Goal: among 11 crystals that contain lead, find one with an effective electron mass of 0.911 mₑ (tolerance 0.050 mₑ). Each candidate is calculated separately in Quantum ESPRESSO at the PBE level. Earlier calculations give the band gap of each candidate:

| candidate | band gap (eV) |
|---|---|
| Pb6TeSe4S (P-6m2) | 0.9 |
| Ba2Hf3PbO9 (P4/mmm) | 3.4 |
| ZnPb3Te3Se (R3m) | 0.6 |
| Ba3PbS2O10 (Cm) | 3.5 |
| Sc2PbS4 (Pnma) | 1.6 |
| ZnPbTe2 (P3m1) | 0.5 |
| Li8PbO6 (R-3) | 2.4 |
| Ca2PbF6 (P-3m1) | 4.8 |
| Cd3PbF8 (Pm-3m) | 2.7 |
| PbBrCl (Cmmm) | 2.7 |
| Li4PbSe2I2 (P4/mmm) | 0.9 |

Earlier results for crystals that contain lead show that those with a larger band gap mostly have a larger effective electron mass. This guides the choice. Beginning with Sc2PbS4 gives 0.699 mₑ. To bring the value up, Li8PbO6 is chosen (band gap 2.4 eV, larger). Result: 0.669 mₑ. Li8PbO6 does not fit the trend and moves the value away from the target. The band gap cannot be the whole story. To bring the value up, Ba2Hf3PbO9 is chosen (band gap 3.4 eV, larger). Result: 0.895 mₑ. Close enough to 0.911 mₑ, so this crystal is the answer. Stopped after three runs.